Here the pressure is varied until the calculated volume per atom of InBSb2 (P3m1) lies within 0.2 Å³ of 24.7 Å³. All runs use r2SCAN+SOC in the unnamed code. No runs can be made between the listed settings, which are 0, 1.5, 3, 4.5 and 6 GPa.

At 0 GPa, the starting point, the result is 26.0 Å³.
The latest result is too high. The next setting is taken from the side indicated by the fact that pressure lowers the volume per atom, so the search proceeds to 3 GPa, where the value is 24.7 Å³.
The value is close enough to the target, and the workflow ends the search at this point.